We want to find the biaxial strain in the (100) plane at which HgCl2 (Pnma) has a band gap of 6.14 eV, to within 0.02 eV. The calculations are done with evGW0@r2SCAN in VASP 6.6.1. We took the crystal structures from an earlier relaxation with HSE06+D3. Keep in mind that calculations are possible at 0, +1.5, +3 and +4.5 % and at no other settings.

We start at 0 % and obtain 5.78 eV. Because the opening run was made at an extreme setting and already gave a value that is too low, the search can only move in one direction. We continue with +3 %, which yields 6.02 eV. From a linear estimate through the two most recent runs, the target should lie at about +4.5 %. The next run is at +4.5 %, the nearest available setting, and gives 6.13 eV. With this, the target of 6.14 eV is met within the tolerance, and the search stops.